### Targeting a prescribed volume per atom of Al2GaN3 (P3m1) via the biaxial strain in the (10-10) plane

We determine the biaxial strain in the (10-10) plane at which the volume per atom of Al2GaN3 (P3m1) reaches 11.126 Å³ within 0.020 Å³, using PET-OMat-S calculations in UPET. Calculations are available only at the following settings: -0.75, 0, +0.75 and +1.5 %.

An initial run at 0 % gives 11.015 Å³. It is known that stretching a crystal usually gives it more volume. As the value so far is too low, the search moves to +1.5 %, which gives 11.255 Å³. The linear estimate is +0.69 %. The nearest setting, +0.75 %, is calculated next and gives 11.133 Å³. This lies within the tolerance, and the search ends.

For reference, the full set of runs is tabulated below in order of execution.

```
strain (%),volume per atom (Å³)
0,11.015
1.5,11.255
0.75,11.133
```